**Finding the biaxial strain in its plane that gives Nb2Mo2Se3S5 (single layer) a set mean nearest-neighbour distance**

The task was to find the biaxial strain in its plane that brought the mean nearest-neighbour distance of Nb2Mo2Se3S5 (single layer) to 2.4649 Å, within 0.0010 Å. Calculations were done with GFN1-xTB in tblite. Runs were possible only at 0, +1, +2 and +3 %.

Starting at 0 %, we obtained 2.4552 Å.
The value was too low. Since stretching a crystal usually moves its atoms apart, the next run used +2 %, which gave 2.4685 Å.
A straight line through the last two runs reached the target at about +1.5 %. The nearest available setting was +1 %, which gave 2.4615 Å.
No setting met the tolerance. The target of 2.4649 Å lay between the results for +1 % and +2 %, which are neighbouring settings, but neither was close enough. The closest was +1 %, at 2.4615 Å, and a straight line between the two results reached the target at about +1.5 %.